Among 9 crystals of space group P2/m, we look for a crystal whose mean nearest-neighbour distance equals 2.66 Å within 0.01 Å. Each candidate is calculated in turn with r2SCAN+D3(BJ) in the unnamed plane-wave code.

Each candidate's mean atomic mass, known in advance, appears in the table below.

<table>
<tr><th>candidate</th><th>mean atomic mass (u)</th></tr>
<tr><td>HfSnS4</td><td>70.91</td></tr>
<tr><td>ZrHfS4</td><td>66.33</td></tr>
<tr><td>ScTaBi2Cl2</td><td>119.13</td></tr>
<tr><td>Sb4Se3S3</td><td>82.01</td></tr>
<tr><td>Hf3TaSe6S2</td><td>104.53</td></tr>
<tr><td>PtSnSe2S2</td><td>89.31</td></tr>
<tr><td>BiSbTe3</td><td>142.71</td></tr>
<tr><td>NbPtSe2S2</td><td>85.01</td></tr>
<tr><td>SiGeSn2O8</td><td>38.84</td></tr>
</table>

In earlier results for crystals of space group P2/m, the mean nearest-neighbour distance is mostly larger where the mean atomic mass is higher. This guides which candidate we examine next. The search begins with PtSnSe2S2, which yields 2.47 Å. Since the result is too low, the next candidate has a higher mean atomic mass. For ScTaBi2Cl2 (119.13 u), we obtain 2.66 Å. This crystal therefore matches the target of 2.66 Å, and the search stops after two runs.